## Tuning the minimum direct gap of CsSrBr3 (P1) by pressure

This search looks for the pressure at which CsSrBr3 (P1) has a minimum direct gap of 4.500 eV, within 0.020 eV. Each run uses PBE in VASP. Runs are available only at 0, 1, 2 and 4 GPa.

Starting at 2 GPa, the calculation gives 4.583 eV. This is above the target. A second run at 4 GPa is needed to see the trend. It gives 4.708 eV.

A linear estimate from the last two runs puts the target near 0.7 GPa. The closest setting is 1 GPa, which gives 4.499 eV. This is within the tolerance of the target, so the search stops.